Search among crystals of space group Pm for a crystal with a given effective electron mass

To find an effective electron mass of 0.37 mₑ within 0.03 mₑ among 13 crystals of space group Pm, candidates are calculated one at a time with PBE in VASP.

From earlier calculations, the candidates have the following band gaps.

| candidate | band gap (eV) |
|---|---|
| LaYSc2O6 | 3.306 |
| Zn8Te3Se3S2 | 0.486 |
| Si4GePbN8 | 1.431 |
| ScGa3In2N6 | 0.651 |
| Cs2SnPbBr3Cl3 | 1.428 |
| ScGa3In4N8 | 0.476 |
| Hf2Si3PbN8 | 0.742 |
| Al3GaIn4N8 | 0.734 |
| Al5GaSb5P | 0.442 |
| Zn4TeSe2S | 0.634 |
| HfSi3Pb2N8 | 0.454 |
| Li6AsPO8 | 4.475 |
| CsTl3Pb4Br12 | 2.694 |

Earlier results for crystals of space group Pm show that those with a larger band gap mostly have a larger effective electron mass, which guides the choice.

We start with CsTl3Pb4Br12, whose effective electron mass comes out as 0.48 mₑ.

Being too high, the result calls for a smaller band gap. Si4GePbN8, with 1.431 eV, gives 0.52 mₑ.

Contrary to the rule of thumb, the result moved away from the target with Si4GePbN8. Factors other than the band gap play a role, and we go on. Being too high, the result calls for a smaller band gap. Hf2Si3PbN8, with 0.742 eV, gives 0.39 mₑ.

This crystal matches the target of 0.37 mₑ within tolerance and is the one sought, found after three runs.